Finding a crystal with a given volume per atom among crystals of three elements

Which of 11 crystals of three elements has a volume per atom of 14.33 Å³, within 0.50 Å³? To answer this, MACE-MPA-0 calculations are run in MACE 0.3.16 on one candidate after another.

The known values of the mean atomic mass for the candidates are collected in the following table.

```
candidate	structure	mean atomic mass (u)
GePbO4	I4_1md	57.30
VMnAs	P4/nmm	60.27
Ti3IrSi4	Pm	56.02
CaMg3F8	Pm-3m	22.08
Al2Ga3Sb5	C2	87.19
CoAgSn2	Pmn2_1	101.06
Ga3In5Pd4	P-43m	100.75
LiAgO2	R-3m	36.70
TiAlNi	P3m1	44.51
Ni3AuSn4	C2/m	105.99
La2Cu2Ag	P4/mbm	102.56
```

The choice was guided by a trend seen in earlier results for crystals of three elements, namely that a higher mean atomic mass mostly comes with a larger volume per atom.

The first calculation is made for Ni3AuSn4 and gives 19.05 Å³.

The value exceeds the target, and the search therefore moves to a lower mean atomic mass. For Al2Ga3Sb5, with a mean atomic mass of 87.19 u, the result is 29.83 Å³.

The result for Al2Ga3Sb5 moved away from the target, contrary to the rule of thumb, which shows that the mean atomic mass is not the only factor. The search nevertheless continues. Since the result lies above the target, the next candidate should have a lower mean atomic mass. This is CaMg3F8, with 22.08 u, and its calculation gives 11.24 Å³.

A straight line through the last two results puts the target at a mean atomic mass of about 32.90 u. Of the remaining candidates, LiAgO2 comes nearest, with 36.70 u, and it gives 10.72 Å³.

Against the rule of thumb, LiAgO2 lies further from the target than the previous candidate. Evidently the mean atomic mass is not all that counts, and further candidates are considered. Since the result lies below the target, the next candidate should have a higher mean atomic mass. This is Ti3IrSi4, with 56.02 u, and its calculation gives 14.28 Å³.

With this result the search is complete: this crystal is the one that was looked for, and it took five runs to find it.